Fermi velocity of Be2PtRu (P4/mmm) as a function of pressure

The aim is the pressure giving Be2PtRu (P4/mmm) a Fermi velocity of 4.883 ×10⁵ m/s, within 0.004 ×10⁵ m/s, found by PBE calculations in SIESTA. Values exist only at 0, 2, 4, 6 and 8 GPa, with no intermediate settings.

The search starts at 8 GPa, with 4.943 ×10⁵ m/s. With the first run at the end of the range already too high, the remaining candidates lie on one side. Of these, 4 GPa comes next and gives 4.905 ×10⁵ m/s. By a straight line through the two latest runs, the target lies at about 1.7 GPa, so 2 GPa is next, giving 4.884 ×10⁵ m/s. The result matches the target of 4.883 ×10⁵ m/s within the tolerance, so the search ends after three runs.